At which share of In replaced by Al does the longitudinal speed of sound of GaIn3P4 (Pm) equal 5.0 km/s, within 0.1 km/s? PBEsol calculations in the unnamed code are used to answer this. Runs are available at 0, 33.3, 66.7 and 100 % and at no intermediate or further settings.

At 33.3 %, the first calculation gives 5.6 km/s. Too high a value was obtained. With only one run the direction is unknown, so a second one is done at 66.7 %. It gives 6.2 km/s.

The value moved away from the target. The next run is therefore at 0 %, on the opposite side, and gives 5.0 km/s. This meets the target within the tolerance. The search stops here, with three runs made in total.